Finding the thickness of a film with (100) faces that gives PdPt (C2/m) the wanted density of states near the Fermi level

At which thickness of a film with (100) faces does the density of states near the Fermi level of PdPt (C2/m) reach 2.091 states/eV per atom, within 0.007 states/eV per atom? I answer this question with PBE calculations in VASP 6.6.1. For this question, I am limited to 4.6, 9.1, 13.7 and 18.2 Å.

I start with a run at 13.7 Å and obtain 2.151 states/eV per atom. The value so far is too high, but I do not yet know which way to go. A second run at 4.6 Å gives 2.229 states/eV per atom. Since the last step took me further from the target, the next run is at 18.2 Å, on the other side. It yields 2.093 states/eV per atom. With this I have reached 2.091 states/eV per atom within the tolerance, after three runs in all.